## Screening crystals of four elements by Young's modulus

Target: Young's modulus of 135.13 GPa, tolerance 5.00 GPa, among 13 crystals of four elements. Young's modulus is computed per candidate, using SevenNet-l3i5 in SevenNet 0.13.0.

For each candidate, mean nearest-neighbour distance is already known from earlier calculations:

\begin{tabular}{lrr}
\hline
candidate & structure & mean nearest-neighbour distance (Å) \\
\hline
Hf2Co4SiGe3 & Amm2 & 2.3777 \\
YTaPb2S6 & C2/m & 2.5726 \\
YInSi2O7 & C2 & 1.7469 \\
Cs4PtRhF12 & P-3m1 & 2.2413 \\
LiNbH3O & P-1 & 1.8930 \\
Al2GaInP4 & P3m1 & 2.4085 \\
In5SbAs3P & R3m & 2.6719 \\
BaSrIr2O6 & P4/mmm & 2.1741 \\
BaCaFe2O6 & P4/mmm & 2.1105 \\
Cs2TiI3Br3 & R3m & 2.9478 \\
HfSiN2O & Cc & 1.7346 \\
NbSi4Ge6Sn & C222 & 2.4548 \\
MgZn2SiO5 & P4/nmm & 1.8202 \\
\hline
\end{tabular}

Earlier results for crystals of four elements show that a larger mean nearest-neighbour distance mostly comes with a lower Young's modulus. This guides the choice of candidate.

Run 1, LiNbH3O: 61.46 GPa.

This lies below the target. A crystal with a smaller mean nearest-neighbour distance is tried next: HfSiN2O, at 1.7346 Å. The result is 133.31 GPa.

This crystal meets the target within tolerance. The search stops here.